### Locating the strain along [0001] under uniaxial stress at which ZnBeS2 (R3m) reaches a target basal-plane lattice thermal conductivity at 300 K

Calculations with PET-MAD-S 1.6 in UPET determine the strain along [0001] under uniaxial stress at which ZnBeS2 (R3m) has a basal-plane lattice thermal conductivity at 300 K of 30.01 W/(m K), to within 0.04 W/(m K). Runs are available only at 0, +0.5, +1 and +1.5 %.

At +1.5 % the result is 29.80 W/(m K). The first run used the setting at one end of the range, and its value came out too low. That leaves only the settings on one side, so +0.5 % is tried next. It gives 30.31 W/(m K). By a linear estimate the target lies at about +1.09 %. The next run is at the nearest available setting, +1 %: 30.01 W/(m K). This is within tolerance. The search ends.